## Selection from films that contain tungsten on the basis of density of states near the Fermi level

The task is to find which of 13 films that contain tungsten has a density of states near the Fermi level of 0.53 states/eV per atom, to within 0.01 states/eV per atom. The density of states near the Fermi level is calculated for one candidate at a time with PBEsol in Quantum ESPRESSO. Earlier calculations give the following values of mean nearest-neighbour distance for the candidates.

| candidate | crystal structure | film | mean nearest-neighbour distance (Å) |
|---|---|---|---|
| WSiC2(11-20) | P3m1 | 7.7 Å | 1.8877 |
| WMoSi2Ge2(100) | C2/m | 8.0 Å | 2.5750 |
| WMo3N2(100) | Imm2 | 6.3 Å | 2.0607 |
| W2MoN3(11-20) | P-6m2 | 8.5 Å | 2.1035 |
| TaWMo(010) | Fmm2 | 11.3 Å | 2.7047 |
| Ta2W2CN3(100) | Imm2 | 4.4 Å | 2.0676 |
| WMoC(100) | Pca2_1 | 6.0 Å | 2.0615 |
| TaW3(010) | Cmmm | 9.0 Å | 2.7045 |
| WMoN2(11-20) | P3m1 | 8.7 Å | 1.9789 |
| AlCoCuW(110) | P4mm | 7.9 Å | 2.4406 |
| WSiGe(100) | I4mm | 6.5 Å | 2.5742 |
| Ta2W(110) | – | 14 Å, W at the surface | 2.7150 |
| TaNbW2(010) | – | 9 Å, Nb at the surface | 2.7166 |

In films that contain tungsten, earlier calculations show the density of states near the Fermi level tending to be higher when the mean nearest-neighbour distance is larger. Candidates are chosen with this in mind.

The first candidate is TaW3(010), with a density of states near the Fermi level of 0.69 states/eV per atom.

Being too high, this points towards a smaller mean nearest-neighbour distance. The candidate AlCoCuW(110), with a mean nearest-neighbour distance of 2.4406 Å, gives 0.84 states/eV per atom.

AlCoCuW(110) went the wrong way, against the expected trend. Evidently the mean nearest-neighbour distance does not decide the matter alone. Since the value is too high, the search moves to a smaller mean nearest-neighbour distance and takes WSiC2(11-20) (1.8877 Å), which yields 0.35 states/eV per atom.

The straight line through the two latest results meets the target at a mean nearest-neighbour distance of about 2.0908 Å. Among the remaining crystals W2MoN3(11-20), with 2.1035 Å, is closest, and its result is 0.53 states/eV per atom.

That identifies the crystal sought. The search is complete after four runs.